This search covers 10 crystals that contain copper. The target is a formation energy of −0.1725 eV/atom, within 0.0400 eV/atom, calculated with PBE+D3(BJ) in VASP for one candidate at a time. The table below lists the mean nearest-neighbour distance for each candidate, taken from earlier calculations.

```
candidate           mean nearest-neighbour distance (Å)
VCuPCl (Pmm2)                                      2.43
CuPS2 (Pnma)                                       2.17
MgCuO2 (P4mm)                                      2.00
GaCuTeSe (P-3m1)                                   2.44
Cu2BiSbS4 (P2_1/m)                                 2.35
ZnCuSn2O4 (I4mm)                                   2.03
CuIrAs2I2 (P2_1/c)                                 2.55
FeCuPCl (Pmm2)                                     2.30
CuCl2 (fluorite)                                   2.64
CuSbSe2 (Pmn2_1)                                   2.64
```

Earlier results for crystals that contain copper show that those with a larger mean nearest-neighbour distance mostly have a higher formation energy. This guides the choice of candidates. The calculation for ZnCuSn2O4, the first candidate, gives a formation energy of −0.9758 eV/atom. As the value is below the target, VCuPCl is tried next, having a larger mean nearest-neighbour distance (2.43 Å). It yields −0.1902 eV/atom. This crystal fulfils the requirement. No further candidates are examined.